## Finding the strain along [100] under uniaxial stress that gives Zr3HfN4 (C2/m) a chosen mean nearest-neighbour distance

At what strain along [100] under uniaxial stress does Zr3HfN4 (C2/m) reach a mean nearest-neighbour distance of 2.2445 Å, to within 0.0009 Å? Calculations with PBEsol in the unnamed plane-wave code answer this. The set of possible runs is fixed: -2.4, -1.2, 0, +1.2 and +2.4 %.

Starting at -2.4 %, the result is 2.2427 Å. The value so far is too low. Since stretching a crystal usually moves its atoms apart, the next run moves to -1.2 %, which gives 2.2470 Å. Between the neighbouring settings -2.4 % and -1.2 % the result crosses 2.2445 Å, but neither run is within the tolerance, so no available setting will do. The closest result is 2.2427 Å, from -2.4 %. A linear estimate places the target at about -1.9 %.